The thickness of a film with (110) faces at which TiC (rock salt) attains a prescribed work function

The work function of TiC (rock salt) is to be brought to 3.76 eV, within 0.01 eV, by choosing the thickness of a film with (110) faces. Calculations use PBE in GPAW 26.7.0. Only the settings 6.1, 9.2, 12.3 and 15.3 Å are available for calculation.

The search starts at 6.1 Å, which gives 3.65 eV.

A value that is too low at the end of the range leaves only one direction open. This was the case for the first run. The next run used 9.2 Å. The calculation gave 3.76 eV. The deviation from 3.76 eV is within the tolerance. In total, the search took two runs.